Here we search 10 point defects in crystals that contain nitrogen for one whose change in volume per atom comes to 11.94 % within 0.20 %. Calculations with PET-MAD-S 1.6 in UPET are run for one candidate at a time.

The table below lists the distance to the site's neighbours for each candidate, taken from earlier calculations.

```json
[
  {"candidate": "Zr2HfTi3N6", "crystal structure": "Cm", "defect": "8.33% S", "mean distance to neighbours (Å)": 2.42},
  {"candidate": "Hf5TiN6", "crystal structure": "P4/mmm", "defect": "20% Zr", "mean distance to neighbours (Å)": 2.28},
  {"candidate": "NbMo3C2N2", "crystal structure": "P3m1", "defect": "P-doped, +1.2% biaxial strain in the (0001) plane, cell of 32 atoms", "mean distance to neighbours (Å)": 2.37},
  {"candidate": "AlGa5P2N4", "crystal structure": "P3m1", "defect": "25% O", "mean distance to neighbours (Å)": 2.04},
  {"candidate": "Sc3GaIn2N6", "crystal structure": "P3m1", "defect": "Ti-doped, cell of 36 atoms", "mean distance to neighbours (Å)": 2.16},
  {"candidate": "ZrTi2N3", "crystal structure": "I4/mmm", "defect": "W-doped, cell of 30 atoms", "mean distance to neighbours (Å)": 2.21},
  {"candidate": "TaMoCN", "crystal structure": "R3m", "defect": "F-doped, cell of 28 atoms", "mean distance to neighbours (Å)": 2.50},
  {"candidate": "TiMoN", "crystal structure": "I4_1md", "defect": "25% Bi", "mean distance to neighbours (Å)": 2.69},
  {"candidate": "Nb2N", "crystal structure": "P-31m", "defect": "W-doped, cell of 27 atoms", "mean distance to neighbours (Å)": 2.13},
  {"candidate": "HfTi4N5", "crystal structure": "R-3m", "defect": "5% O", "mean distance to neighbours (Å)": 2.26}
]
```

For point defects in crystals that contain nitrogen, earlier results show that the distance to the site's neighbours and the change in volume per atom mostly rise together, so that a larger distance to the site's neighbours goes with a larger change in volume per atom. We used this trend to pick the next candidate. First we calculate P-doped NbMo3C2N2, which gives 1.48 %. We need to bring the value up, so the next crystal should have a larger distance to the site's neighbours. We pick TiMoN with 25% Bi (2.69 Å) and get 11.97 %. This crystal fulfils the target of 11.94 %. It is the one we were looking for, found after two runs.